## Selecting a crystal from crystals of space group P4/mmm that contain oxygen by its elastic constant C44

This search looks among 12 crystals of space group P4/mmm that contain oxygen for one whose elastic constant C44 equals 46.05 GPa, within 3.00 GPa. Candidates are calculated one after the other with SevenNet-l3i5 in SevenNet. The table below lists the formation energy of each candidate, taken from earlier calculations.

| candidate | formation energy (eV/atom) |
|---|---|
| BaRu2SnO6 | -1.260 |
| Sr2HfRuO6 | -2.548 |
| BaSrHf2O6 | -3.375 |
| Ba2ZrTiO6 | -3.148 |
| Ba3Ti2TaO9 | -3.046 |
| SrCaCu2O4 | -1.749 |
| NaAgO | -0.711 |
| Mg2ZrSnO6 | -1.953 |
| Sr2CaHf3O9 | -3.328 |
| YCd4BiO4 | -1.220 |
| NaLaHf2O6 | -3.257 |
| Ba2TaAlO6 | -2.937 |

In earlier results for crystals of space group P4/mmm that contain oxygen, the elastic constant C44 mostly falls as the formation energy rises, so that a higher formation energy goes with a lower elastic constant C44. The candidates are chosen accordingly.

The search begins with Sr2HfRuO6, which gives 67.08 GPa. Because the value is too high, the search turns to SrCaCu2O4, which has a higher formation energy (-1.749 eV/atom). The calculation gives 37.78 GPa. By a straight line through the two latest results, the target lies near a formation energy of -1.975 eV/atom. So next is Mg2ZrSnO6, at -1.953 eV/atom: 44.00 GPa. This crystal is the one that was looked for, so the search ends here.